# Thickness of a film with (010) faces required for a target work function in HfTiN (Cmmm)

Calculations with PBEsol in Quantum ESPRESSO determine the thickness of a film with (010) faces at which HfTiN (Cmmm) has a work function of 3.638 eV, to within 0.002 eV. The available settings are limited to 3.7, 7.5, 11.2 and 15 Å.

First run, at 15 Å: 3.632 eV.

The first run used the setting at one end of the range, and its value came out too low. That leaves only the settings on one side, so 7.5 Å is tried next. It gives 3.643 eV.

Since the target falls between the results at 7.5 Å and 15 Å, the next run is at 11.2 Å. It gives 3.638 eV.

The result lies within tolerance. Total: three runs.